Question: at which share of Te replaced by Se does the formation energy of InBi2SbTe6 (Cm) reach -0.203 eV/atom, within 0.009 eV/atom? Calculations with PET-OMat-S+D3(BJ) in UPET 0.3.1 answer it. Runs are available only at 0, 33.3, 50, 83.3 and 100 %.

The search starts at 83.3 %. The result is -0.352 eV/atom. The value is below the target. With one run the direction is not known, so the second run is at 33.3 %. Result: -0.260 eV/atom.

The last two runs, joined by a straight line, point to about 2 %. The closest available setting is 0 %, which gives -0.201 eV/atom. This meets the target of -0.203 eV/atom. No further runs.